Calculations with r2SCAN+rVV10 in VASP 6.6.1 are used to find out which shear strain between [1-100] and [11-20] brings the mean nearest-neighbour distance of WSe2 (P6_3/mmc) to 2.522 Å, to within 0.001 Å. No settings other than 0, +1.12, +2.25 and +3.38 % can be used in the calculations.

At 0 %, the first calculation gives 2.534 Å. Since the first result was too high and it came from the setting at the very end of the range, the search had to move in the only direction left. This led to +2.25 %, which gave 2.526 Å. From the last two runs, a straight line would reach the target near +3.4 %. Since the nearest available setting is +3.38 %, the next run uses it and gives 2.522 Å. With this value inside the tolerance, the search is finished.

Below, the runs are shown together in one table, in the same order as they were carried out.

| strain (%) | mean nearest-neighbour distance (Å) |
|---|---|
| 0 | 2.534 |
| 2.25 | 2.526 |
| 3.38 | 2.522 |